The aim is to find the biaxial strain in the (0001) plane at which GeO2 (P3_221) has a birefringence of 0.027, to within 0.001. Each trial setting is calculated with PBEsol using VASP. Runs are available at 0, +1, +2 and +3 % and at no other settings.

The first run, at 0 %, gives 0.033. With the first run at a limit of the range and its value too high, the remaining choices all lie on one side. The run at +2 % yields 0.021. The linear estimate from the last two runs is about +1.0 %. The nearest setting we can use is +1 %, and it gives 0.027. That is within the tolerance, and the search stops here, after three runs in total.